Target: a minimum direct gap of 2.95 eV, within 0.10 eV, among 10 crystals that contain germanium. Each candidate is calculated in turn with AM05 in SIESTA. Relaxation of the crystal structures had been carried out with r2SCAN beforehand. Each candidate's mean atomic mass is available beforehand, as listed here.

| candidate | mean atomic mass (u) |
|---|---|
| SiGeO4 (P2_1/c) | 27 |
| Mg2Ge (antifluorite) | 40 |
| Si2GePbO8 (P3m1) | 39 |
| Ti2Pt2SiGe (R3m) | 98 |
| Ba2CdGe2O7 (P-42_1m) | 54 |
| HfSi2GeO8 (P3m1) | 36 |
| Si3Ge11 (R3m) | 63 |
| TiGeO4 (P2_1/c) | 31 |
| SiGe2 (I4_1/amd) | 58 |
| SiGeSn2O8 (I-4) | 39 |

Guided by earlier results for crystals that contain germanium, where a higher mean atomic mass mostly came with a smaller minimum direct gap, the search picks candidates accordingly.

1. A first calculation for TiGeO4 returns 1.36 eV.
2. Since the result falls short, SiGeO4 is chosen for its lower mean atomic mass of 27 u. Result: 2.92 eV.

That matches the target of 2.95 eV, and the search ends after two runs.